**Which biaxial strain in the (001) plane brings ZrBr4 (P2/c) to the wanted density?**

At which biaxial strain in the (001) plane does the density of ZrBr4 (P2/c) come to 4.02 g/cm³, within 0.01 g/cm³? We run PET-OMat-S+D3(BJ) calculations in UPET to find out. At present the workflow accepts just the settings -1.5, 0, +1.5 and +3 %.

At 0 %, the first calculation yields 4.21 g/cm³.

The current value is too high, and stretching a crystal usually lowers its density. The next run therefore uses +1.5 % and returns 4.11 g/cm³.

A straight line through the last two runs reaches the target at about +2.9 %. The nearest available setting is +3 %, and it gives 4.02 g/cm³.

This falls within the tolerance, which completes the search in three runs.

All runs so far appear in the following table in the order in which they were made.

| strain (%) | density (g/cm³) |
|---|---|
| 0 | 4.21 |
| 1.5 | 4.11 |
| 3 | 4.02 |